For Ca4GeN4 (P2_1/c), which biaxial strain in the (010) plane brings the density to 3.29 g/cm³? We accept a result within 0.02 g/cm³. Calculations are done with PET-OMat-S, using UPET 0.3.1. The available settings are -3, -1.5, 0, +1.5 and +3 %. No other values can be run.

First run: 0 %. Result: 3.38 g/cm³. The value so far is too high. Since stretching a crystal usually lowers its density, the next setting is +1.5 %. It gives 3.30 g/cm³. The tolerance is met, and no further run is needed.